This work finds, by SCAN calculations with GPAW, the strain along the line at right angles to a shortest lattice vector under uniaxial stress for which the band gap of TaVGeS6 (single layer) equals 0.177 eV to within 0.003 eV. The structures used here come from relaxations with LDA. The accessible settings are limited to 0, +1.5, +3 and +6 %.

The first run, at 0 %, gives 0.272 eV. Here the first setting, taken from one end of the range, gave too high a result. Consequently, the search moves to +1.5 %, which gives 0.232 eV. From a straight line through the two latest results, the target lies near +3.6 %. We use +3 %, the closest setting, and obtain 0.182 eV. Still short of the target after a step in the right direction, the search continues at +6 %, yielding 0.175 eV. The result agrees with the target of 0.177 eV within the tolerance, and the search is complete.